The aim is to find, among 10 crystals of three elements, one with an effective hole mass of 1.80 mₑ, to within 0.07 mₑ. The effective hole mass is calculated with PBEsol in VASP 6.6.1, one candidate at a time. The minimum direct gap of each candidate, from earlier calculations, is listed below.

| candidate | structure | minimum direct gap (eV) |
|---|---|---|
| In6AsP5 | C222 | 0.41 |
| ZrRhAs | half-Heusler | 1.41 |
| LiAlSe2 | R3m | 0.75 |
| La2TeO6 | R-3 | 4.08 |
| Ga4As3P | Amm2 | 0.70 |
| Al5InN6 | P31m | 3.01 |
| ZrSiO4 | Pmn2_1 | 2.51 |
| Tl3SbS3 | R3m | 1.16 |
| Al2CO | P-4m2 | 1.25 |
| Ga5In3P8 | Pm | 1.05 |

Earlier results for crystals of three elements show that those with a larger minimum direct gap mostly have a larger effective hole mass, which guides the choice.

First comes Ga4As3P. Its effective hole mass is 0.11 mₑ. The result falls short, so a larger minimum direct gap is tried: La2TeO6, at 4.08 eV, gives 1.84 mₑ. Close enough to 1.80 mₑ, so this crystal is the one looked for.